# Among crystals with the cubic perovskite structure: finding a crystal with a given elastic constant C12

The task was to find a crystal with an elastic constant C12 of 49.61 GPa, within 5.00 GPa, among 11 crystals with the cubic perovskite structure. Calculations used MACE-MPA-0 in MACE, one crystal after another. Earlier calculations gave the volume per atom of each candidate. The table lists them.

```
candidate  volume per atom (Å³)
SrHfS3                   24.482
RbMnF3                   16.243
CaSnO3                   13.460
CaSiO3                    9.351
YTiO3                    11.849
TiInO3                   12.218
SrSiO3                   10.069
BaRuO3                   13.419
BaTaO3                   14.131
CsSbO3                   14.701
KPbCl3                   37.112
```

The choice followed earlier results for crystals with the cubic perovskite structure. In these, the elastic constant C12 was mostly lower where the volume per atom was larger.

A first calculation on TiInO3 gave an elastic constant C12 of 170.25 GPa. Too high. The next candidate needed a larger volume per atom. SrHfS3 had 24.482 Å³ and gave 38.04 GPa. The value fell short, so we moved to a smaller volume per atom. RbMnF3, at 16.243 Å³, gave 34.66 GPa. This time the rule of thumb failed. RbMnF3 was further from the target. So volume per atom was not all that counted, and we continued. Since the value is too low, the next candidate should have a smaller volume per atom. BaTaO3 (14.131 Å³) is chosen and gives 95.18 GPa. From the last two results, a straight line pointed to a volume per atom near 15.721 Å³. We took CsSbO3, whose volume per atom was 14.701 Å³. It gave 52.93 GPa. This crystal met the target of 49.61 GPa. The search ended.